# Screening films with (010) faces by band gap

Goal of this workflow: among 10 films with (010) faces, find one whose band gap is within 0.1 eV of 2.7 eV. The candidates are calculated one at a time in Quantum ESPRESSO at the PBEsol level. From earlier calculations, the mean nearest-neighbour distance of every candidate is already known:

\begin{tabular}{lrrr}
\hline
candidate & crystal structure & film & mean nearest-neighbour distance (Å) \\
\hline
Hf4CN(010) & Cmmm & 15.1 Å & 2.219 \\
ZrHfMo2C4(010) & C2/m & 4.7 Å & 2.107 \\
HfTiO4(010) & P2\_12\_12 & 5.1 Å & 1.858 \\
ScInN2(010) & Pna2\_1 & 3.5 Å & 2.004 \\
Na3In2CoO6(010) & C2/m & 14.1 Å & 2.078 \\
Pd3Ir(010) & P2\_1/m & 5.8 Å & 2.632 \\
ZnSiAsP(010) & Cc & 11.6 Å & 2.296 \\
Zr2HfCN2(010) & Imm2 & 4.6 Å & 2.200 \\
WMo4(010) & Fmmm & 8.9 Å & 2.649 \\
LaCO(010) & C2/m & 5.9 Å & 1.941 \\
\hline
\end{tabular}

Previous results for films with (010) faces show band gap mostly decreasing as mean nearest-neighbour distance increases, so the candidates are chosen with that in mind.

To begin, we calculate HfTiO4(010) and obtain 3.0 eV.

Above target. Going to a larger mean nearest-neighbour distance, we calculate ScInN2(010) (2.004 Å) and get 1.8 eV.

The last two results, joined by a straight line, point to a mean nearest-neighbour distance near 1.895 Å. Running LaCO(010), whose mean nearest-neighbour distance of 1.941 Å is the nearest among those left, gives 2.7 eV.

The result lies within the tolerance, which makes this crystal the answer.